Task: among 12 crystals of space group R-3m, find one with a volume per atom of 20.18 Å³ (tolerance 0.90 Å³). Method: r2SCAN+D3(BJ), in VASP, one candidate per run.

Candidates and their known mean atomic mass:

| candidate | mean atomic mass (u) |
|---|---|
| Bi3Se4 | 134.7 |
| ZnCdC2N4 | 32.2 |
| PdPt3S8 | 79.0 |
| Ba2N | 96.2 |
| Sb8Se9 | 99.1 |
| Sn2SO3 | 52.9 |
| Sb | 121.8 |
| SrTl2O2 | 105.7 |
| ZnCN2 | 26.4 |
| La2GeI2 | 120.8 |
| Bi2Te2Se | 150.4 |
| HgBr2 | 120.1 |

Earlier results for crystals of space group R-3m show that those with a higher mean atomic mass mostly have a larger volume per atom. This guides the choice among the candidates.

Starting with Bi2Te2Se, the volume per atom comes out as 32.94 Å³.

Since the last result is too high, the next candidate has a lower mean atomic mass: Ba2N, at 96.2 u, giving 34.66 Å³.

The result for Ba2N moved away from the target, against the rule of thumb. So mean atomic mass is not all that counts. The search continues. Since the last result is too high, the next candidate has a lower mean atomic mass: ZnCdC2N4, at 32.2 u, giving 11.80 Å³.

A straight line through the last two results puts the target at a mean atomic mass of about 55.7 u. Nearest among those left: Sn2SO3 (52.9 u), which gives 16.33 Å³.

The last two results, joined by a straight line, place the target near a mean atomic mass of 70.5 u. PdPt3S8, with 79.0 u, comes nearest and gives 19.61 Å³.

The result matches the target 20.18 Å³, so this is the crystal looked for. The search stops after five runs.